Matching a wanted mean nearest-neighbour distance within crystals of two elements

Among 11 crystals of two elements, one is sought whose mean nearest-neighbour distance is 2.4543 Å within 0.0400 Å. Calculations with PBEsol in VASP are run on one candidate after another. The mean atomic mass of each candidate is known in advance and listed here.

| candidate | mean atomic mass (u) |
|---|---|
| ZrB (rock salt) | 51.0 |
| NbPt (Pmma) | 144.0 |
| TiS (wurtzite) | 40.0 |
| LuAl2 (cubic Laves) | 76.3 |
| TiO2 (P6_422) | 26.6 |
| YNi3 (R-3m) | 66.2 |
| AlIr (CsCl type) | 109.6 |
| Fe5Cu3 (R-3m) | 58.7 |
| PtO2 (P4_2/mnm) | 75.7 |
| V3Mo (Fm-3m) | 62.2 |
| La3Pd2 (R-3) | 125.9 |

In earlier results for crystals of two elements, the mean nearest-neighbour distance was mostly larger where the mean atomic mass was higher. This helps decide which candidate to try.

The search opens with Fe5Cu3, whose mean nearest-neighbour distance is 2.4984 Å. That is above the target. A crystal with a lower mean atomic mass should help, so ZrB (51.0 u) is next, giving 2.4321 Å. That matches 2.4543 Å within the tolerance, so this is our crystal.